The surface energy of 13 films that contain tin is calculated one by one with SevenNet-0 in SevenNet 0.13.0 until one comes within 0.04 J/m² of 0.46 J/m². Values of the mean nearest-neighbour distance for all candidates come from earlier calculations and are shown here.

```
candidate       crystal structure    film  mean nearest-neighbour distance (Å)
CdSnO3(001)                  Pnma  11.1 Å                                 2.12
Sn2TeSe(11-20)               R-3m   4.3 Å                                 2.83
SnAs(001)               rock salt  17.2 Å                                 2.82
SnGeSiC(11-20)               P3m1   7.4 Å                                 2.07
Na2ZnSnO4(010)               C2/m   6.3 Å                                 2.09
AuSn4(001)                   Ccce  13.3 Å                                 2.83
ZnSnP2(110)                 I-42d   7.9 Å                                 2.41
BaAg2SnS4(010)               I222  10.7 Å                                 2.54
MgSnAs2(110)                I-42d   8.6 Å                                 2.62
Mg2SnO4(100)                 Pbam   7.8 Å                                 2.02
CuSn(10-10)             NiAs type  14.6 Å                                 2.60
TiSnO4(100)                 I-4m2   5.7 Å                                 1.94
AlAu2Sn(11-20)              P-6m2   8.2 Å                                 2.65
```

Since earlier results for films that contain tin show that those with a larger mean nearest-neighbour distance mostly have a lower surface energy, the mean nearest-neighbour distance of each candidate offered a guide to where its surface energy would lie.

The first candidate is Sn2TeSe(11-20), and its surface energy comes out as 0.12 J/m². The result lies below the target. The next candidate therefore has a smaller mean nearest-neighbour distance: CuSn(10-10), at 2.60 Å, which gives 0.53 J/m². The last two results, joined by a straight line, point to a mean nearest-neighbour distance of about 2.64 Å. Running AlAu2Sn(11-20) (2.65 Å), the nearest remaining, gives 0.45 J/m². With this, the search has found the crystal it was looking for after three runs.